# Bi2Se3 (Pnma): setting the lattice parameter b by share of Se replaced by S

The question is which share of Se replaced by S brings the lattice parameter b of Bi2Se3 (Pnma) to 3.9859 Å, within 0.0070 Å. Calculations with PBEsol in VASP 6.6.1 answer it. The available settings are 0, 33.3, 66.7, 83.3 and 100 %. No others can be run.

The search starts at 0 %. The result is 4.1083 Å.

The first setting lay at the edge of the range. The resulting value was too high. The search could only continue in one direction. It continued with 33.3 %. The value there is 4.0583 Å.

A straight line through the last two results points to roughly 82 %. The next run uses 83.3 %, the nearest setting. It yields 3.9859 Å.

This is within the tolerance. The search ends.